Among 14 crystals that contain sulfur, we look for one with a maximum zone-centre phonon frequency without LO shift of 340.84 cm⁻¹, within 10.00 cm⁻¹. We calculate candidates one by one with LDA in CP2K. The next table collects the volume per atom for each candidate, as found in earlier calculations.

| candidate | volume per atom (Å³) |
|---|---|
| GaInSeS (P3m1) | 24.2 |
| Pb2SeS (Pmm2) | 25.8 |
| TiSnSeS3 (P3m1) | 20.3 |
| Ge3SeS2 (I4/mmm) | 19.4 |
| In2GeTe3S (R3m) | 26.4 |
| MoS2 (P6_3/mmc) | 16.9 |
| CaCdHg6S8 (P-42m) | 25.3 |
| GaInS2 (P6_3mc) | 22.8 |
| TiMoS4 (P-6m2) | 17.2 |
| Ga2Te2S (R3m) | 23.2 |
| Ga2SeS (R3m) | 22.1 |
| Ge2Se3S (P3m1) | 20.9 |
| GaInS2 (P4/mmm) | 19.3 |
| ZnHgSeS (Pmm2) | 23.1 |

For crystals that contain sulfur, earlier results link a larger volume per atom to a lower maximum zone-centre phonon frequency without LO shift in most cases. We let this steer the search.

We begin the search with TiSnSeS3 and obtain 368.50 cm⁻¹. Since the value lies above the target, we move to a larger volume per atom and take Ge2Se3S, at 20.9 Å³. It yields 353.53 cm⁻¹. A linear estimate from the last two results points to a volume per atom of about 21.4 Å³. We take Ga2SeS, at 22.1 Å³ the closest remaining candidate, and obtain 339.88 cm⁻¹. With this crystal the search is complete after three runs, since it is the one we are looking for.